This page records a search among 9 crystals of space group I-4 for an effective electron mass of 0.21 mₑ (tolerance 0.04 mₑ). Calculations were done one by one with PBEsol in Quantum ESPRESSO. The table below gives the minimum direct gap of each candidate, taken from earlier calculations.

\begin{tabular}{lr}
\hline
candidate & minimum direct gap (eV) \\
\hline
LiGeBO4 & 4.987 \\
ZrSi5N8 & 3.329 \\
AlIn4SbP4 & 0.772 \\
SiGeSn2O8 & 1.606 \\
LiIn2AgS4 & 1.219 \\
GaInCu2S4 & 0.402 \\
Li3InH8N4 & 1.232 \\
HfTiS4 & 2.036 \\
LiIn2AgTe4 & 0.808 \\
\hline
\end{tabular}

Earlier results for crystals of space group I-4 show that those with a larger minimum direct gap mostly have a larger effective electron mass. I used this to guide the choice.

The first candidate is ZrSi5N8, and its effective electron mass comes out as 1.02 mₑ. That is too high, so next is a crystal with a smaller minimum direct gap: LiIn2AgTe4, with 0.808 eV. It gives 0.10 mₑ. The linear estimate from the last two points gives a minimum direct gap of about 1.109 eV. Of the remaining crystals, LiIn2AgS4 comes closest at 1.219 eV, with 0.18 mₑ. This crystal is the match, and the search is finished after three runs.